Determination of the biaxial strain in the (001) plane that sets the strain normal to the plane of Ag (C2/m)

Question: at which biaxial strain in the (001) plane does the strain normal to the plane of Ag (C2/m) reach -1.62 %, within 0.30 %? Calculations with PBE in Quantum ESPRESSO 7.5 are used to answer it. For this search, runs are limited to -2.4, -1.2, +1.2 and +2.4 %.

The first run, at -1.2 %, gives 1.64 %.

The current value is too high. Since a crystal that is stretched in a plane usually gets thinner across it, the next run moves to +1.2 %, which gives -1.74 %. The run at +1.2 % gives -1.74 %, which meets the target of -1.62 %. The search is complete after two runs.